# A search over the strain along [001] under uniaxial stress for the volume per atom of NbCoCu (Imma)

This section determines the strain along [001] under uniaxial stress for which NbCoCu (Imma) attains a volume per atom of 12.68 Å³, to within 0.01 Å³, using PBEsol calculations in the unnamed plane-wave code. The calculations are possible at the settings -2.4, -1.2, 0 and +1.2 % and at no others.

At 0 %, the first run gives a value of 12.75 Å³. So far the value is too high. Since stretching a crystal usually gives it more volume, the next setting should lie on the side that corrects this, and −2.4 % was chosen. It gave 12.68 Å³. This is close enough to the target to end the search, which took two runs in total.